Question: which of 10 crystals that contain sodium reaches a maximum zone-centre phonon frequency without LO shift of 847.86 cm⁻¹, within 30.00 cm⁻¹? Candidates are taken one by one and calculated with PBE in VASP. For each candidate, the volume per atom is already available from earlier work. The table lists them.

\begin{tabular}{lrr}
\hline
candidate & structure & volume per atom (Å³) \\
\hline
Na2O & Pn-3m & 21.503 \\
NaCuSe & P4/nmm & 19.337 \\
NaAgBrCl & R3m & 24.390 \\
NaHO & Cmcm & 11.234 \\
NaCaLaCl6 & P312 & 29.505 \\
NaAlSi & P4/nmm & 20.925 \\
Na2PdI6 & I4/mmm & 37.638 \\
Na2InAuP2 & P-4m2 & 21.645 \\
Na2TaNbO6 & P4/m & 12.240 \\
Na3Ag2Cl5 & R-3m & 22.634 \\
\hline
\end{tabular}

The choice is guided by a trend seen earlier for crystals that contain sodium. Those with a larger volume per atom mostly show a lower maximum zone-centre phonon frequency without LO shift.

1. The search begins with Na2PdI6, whose maximum zone-centre phonon frequency without LO shift is 202.89 cm⁻¹.
2. Too low, so a smaller volume per atom is wanted next. NaAgBrCl, with 24.390 Å³, gives 155.85 cm⁻¹.
3. The calculation for NaAgBrCl moved away from the target. The volume per atom does not decide everything, and the search continues from here. Since the value lies below the target, we take NaCuSe, whose volume per atom is smaller at 19.337 Å³. Its result is 173.15 cm⁻¹.
4. Since the value lies below the target, we take Na2TaNbO6, whose volume per atom is smaller at 12.240 Å³. Its result is 867.39 cm⁻¹.

That matches the target 847.86 cm⁻¹ within the tolerance, and the search ends after four runs.